**Adjustment of the volume per atom of Al4In2SbN5 (P3m1) by variation of pressure**

This section determines the pressure required for Al4In2SbN5 (P3m1) to reach a volume per atom of 14.064 Å³ within 0.020 Å³. All runs were performed in VASP at the rev-vdW-DF2 level. Runs can be carried out at 0, 1, 2 and 3 GPa and at no other settings.

An initial calculation at 0 GPa resulted in 14.500 Å³. Because pressure lowers the volume per atom, a result that is too high indicates on which side the next setting lies. 2 GPa was therefore run, giving 14.190 Å³. A straight line through the last two runs reaches the target at about 2.8 GPa. The nearest available setting, 3 GPa, gave 14.060 Å³. The target is thus reached at 3 GPa, with 14.060 Å³, after three runs.